Protocol: selecting one of the crystals of two elements by its Debye temperature

I want to find, among 11 crystals of two elements, one with a Debye temperature of 161.0 K, within 20.0 K. I compute the candidates one after another with vdW-DF-C09 in SIESTA.

From earlier calculations I already have the volume per atom for every candidate:

| candidate | volume per atom (Å³) |
|---|---|
| RhW (WC type) | 14.7 |
| WO3 (P4/nmm) | 14.0 |
| WO3 (P6/mmm) | 15.1 |
| LaCu (CsCl type) | 22.4 |
| WO3 (ReO3 type) | 13.9 |
| SrH2 (Pnma) | 14.4 |
| IrO2 (Pa-3) | 9.6 |
| ZnO (rock salt) | 9.6 |
| CdSb2 (Pna2_1) | 35.1 |
| Li2Se (antifluorite) | 18.0 |
| CuO (rock salt) | 9.2 |

In earlier results for crystals of two elements, the ones with a larger volume per atom have mostly shown a lower Debye temperature. This guides which candidate I try next.

1. I start with CuO. Its Debye temperature comes out as 436.2 K.
2. With the result above the target, I go to a larger volume per atom and calculate LaCu (22.4 Å³). It gives 158.6 K.

That matches the target of 161.0 K within the tolerance, and I stop after two runs.